Using SevenNet-0 in SevenNet, we look for the share of Sr replaced by Ca at which the volume per atom of BaSrO2 (P-6m2) equals 17.864 Å³ to within 0.090 Å³. Keep in mind that calculations can be run only at 0, 33.3, 66.7 and 100 %, so the answer has to be one of these settings.

We start at 33.3 % and obtain 19.056 Å³. The value is above the target. With only one point we cannot tell the direction, so we try 100 % next and get 17.895 Å³. This meets the target of 17.864 Å³ within the tolerance, so no further runs are needed.